## Setting the Debye temperature of SiSn (zinc blende) through the choice of share of Sn replaced by Ge

At which share of Sn replaced by Ge does the Debye temperature of SiSn (zinc blende) come to 383 K, within 6 K? This is determined with GFN1-xTB in tblite. The accessible settings are limited to 0, 50, 75 and 100 %.

We start at 0 %, which gives 255 K. The value from the first run, made at an extreme setting, is below the target. The search therefore moves to the settings on one side, starting with 50 %, which gives 305 K.

Continuing in the same direction to 75 % gives 342 K, as the last step was not large enough. Since the last step fell short, the run at 100 %, further in the same direction, follows and gives 383 K. The target of 383 K is thus met within tolerance, after four runs.